**Dependence of the uniaxial stress of V2GaC (P6_3/mmc) on strain along [1-100] under uniaxial stress**

For V2GaC (P6_3/mmc), the aim is a uniaxial stress of −1.49 GPa within 0.30 GPa, reached by varying the strain along [1-100] under uniaxial stress. The runs use PBEsol in the unnamed plane-wave code. Runs can be carried out at -1, -0.5, +0.5 and +1 %, and at no other setting.

The first run, at +1 %, gives 3.01 GPa. The value obtained so far is too high. Since more stretching needs more tensile stress, the next run uses −0.5 %, which gives −1.55 GPa. This is within the tolerance, and the search ends after two runs. The runs, interpolated, indicate that −1.49 GPa is met exactly at about −0.480 %.